The question was at which share of As replaced by N the lattice parameter b of GaIn5As6 (Cm) reaches 11.19 Å, to within 0.10 Å. I've tried to answer it with PBE calculations in VASP 6.6.1. Bear in mind that the only settings available for runs are 0, 33.3, 66.7, 83.3 and 100 %.

I started at 83.3 %, which gave 10.89 Å. This falls short of the target. With only one point it is unclear in which direction to move, so the next run was at 33.3 %, which gave 12.13 Å.

Drawing a straight line through the last two results gives about 71 % for the target. The closest setting I could use was 66.7 %, and there the result was 11.19 Å. That falls within the tolerance, so no further runs were needed.